I looked for the biaxial strain in the (11-20) plane that brings the volume per atom of Y3Cu2 (P6_3/m) to 24.35 Å³, within 0.03 Å³, using PET-OMat-S in UPET 0.3.1 and trying one setting after another. Bear in mind that the calculations can be set up at 0, +1, +2 and +3 % and at no other settings.

My starting point was 0 %, and the result there was 23.95 Å³. Since the value was too low and stretching a crystal usually gives it more volume, the sensible next step was +2 %. It gave 24.33 Å³. Since this lies within the tolerance, the search was complete after two runs.